Goal: find the share of Fe replaced by Ru at which the lattice parameter c of Fe6PdPt (P4/mmm) reaches 7.0895 Å, within 0.0200 Å. We run MACE-MPA-0 calculations in MACE 0.3.16. The setup allows runs at 0, 4.17, 8.33 and 16.67 % and at no other settings.

First run at 8.33 %: 7.1557 Å. The result lies above the target. To find out which way to go, we run at 16.67 % and get 7.0964 Å. That lies close enough to 7.0895 Å, and the search ends after two runs.